We search among 12 films that contain silicon for one with an ionisation energy of 5.728 eV within 0.200 eV, computing one candidate at a time with PBEsol in Quantum ESPRESSO.

We take the mean nearest-neighbour distance of each candidate from earlier calculations and collect it in the table below.

```
candidate         crystal structure                    film  mean nearest-neighbour distance (Å)
Si15Sb2N18(0001)                  –  7 Å, Sb at the surface                               1.7943
La2Si3N4O3(100)             P-42_1m                   7.8 Å                               1.7535
Si2N2O(010)                  Cmc2_1                  11.0 Å                               1.6544
CsKSiF6(110)                  F-43m                   9.1 Å                               1.9636
Si3SO5(110)                       –  11 Å, S at the surface                               1.6560
CaMgSi(001)                    Pnma                  12.4 Å                               2.7734
SiO2(010)                    Pna2_1                  10.6 Å                               1.5963
MgSiN2(110)                   I-42d                   8.1 Å                               1.7924
ZnSiN2(100)                  Pna2_1                   7.9 Å                               1.7464
SiGeN2O(001)                   P2_1                  19.3 Å                               1.6998
SiC(010)                         Cm                   4.3 Å                               1.7047
NbSi2C3(11-20)                 P3m1                   6.3 Å                               1.8568
```

Among films that contain silicon, a larger mean nearest-neighbour distance has mostly gone together with a lower ionisation energy in earlier results, and the search makes use of this.

For NbSi2C3(11-20), the first candidate, we obtain an ionisation energy of 4.268 eV.

To raise the result, we pick Si2N2O(010), whose mean nearest-neighbour distance is smaller at 1.6544 Å. The calculation gives 6.618 eV.

From a linear estimate through the last two points, the target lies at a mean nearest-neighbour distance of about 1.7311 Å. ZnSiN2(100), at 1.7464 Å, comes closest and returns 5.654 eV.

This crystal matches the target of 5.728 eV, and the search stops after three runs.